The aim is to determine at which biaxial strain in the (100) plane the density of Al2In2Sb3As (Pmm2) reaches 5.04 g/cm³, within 0.01 g/cm³. This is addressed with calculations at the PBEsol level in VASP 6.6.1. Calculations are available only at -1.6, -0.8, 0, +0.8 and +1.6 %.

Initially, a run is made at 0 %. It returns 4.99 g/cm³. Because stretching a crystal usually lowers its density, a value that is too low points to −1.6 % as the next setting. This run gives 5.09 g/cm³. A straight line through the last two runs reaches the target at about −0.80 %. The nearest available setting lies at −0.8 %, where the result is 5.04 g/cm³. This is within the tolerance of the target, and the search ends here.